# Searching crystals that contain cadmium for a target formation energy

To find which of 9 crystals that contain cadmium reaches a formation energy of -0.9991 eV/atom within 0.0300 eV/atom, calculations with PBEsol in VASP 6.6.1 are made candidate by candidate. Already known for each candidate is the mean atomic mass, given in the following table.

| candidate | structure | mean atomic mass (u) |
|---|---|---|
| Zn2Cd2TeS3 | P3m1 | 72 |
| CdSnTeS | P3m1 | 98 |
| CdSnO2 | P2_1/m | 66 |
| CdO | zinc blende | 64 |
| Zn3CdTe2SeS | Cm | 84 |
| Mg2ZnCdSeS3 | Amm2 | 50 |
| CdCu4O5 | Cm | 45 |
| CaTiCd4Sb4 | P2/m | 102 |
| Zn5CdTe5S | P3m1 | 92 |

For crystals that contain cadmium, earlier results indicate that the formation energy is mostly higher where the mean atomic mass is higher. The search uses this as a guide.

Calculated first, CaTiCd4Sb4 gives -0.1844 eV/atom. With the result above the target, Mg2ZnCdSeS3 is chosen for its lower mean atomic mass of 50 u. It gives -0.9927 eV/atom. The crystal thus meets the target within the tolerance, and the search ended.